Goal: find the pressure that gives NaCl (rock salt) a density of 2.257 g/cm³, to within 0.020 g/cm³. Each run is a PBE calculation in CP2K 2026.2. The available settings are 0, 2, 4, 6 and 8 GPa. No other settings can be run.

A first calculation at 0 GPa returns 2.098 g/cm³. The current value is too low, and pressure raises the density. We therefore try 4 GPa and get 2.380 g/cm³. A linear estimate from the last two runs points to about 2.3 GPa. We run the nearest setting, 2 GPa, and get 2.253 g/cm³. The result meets the tolerance. We stop here.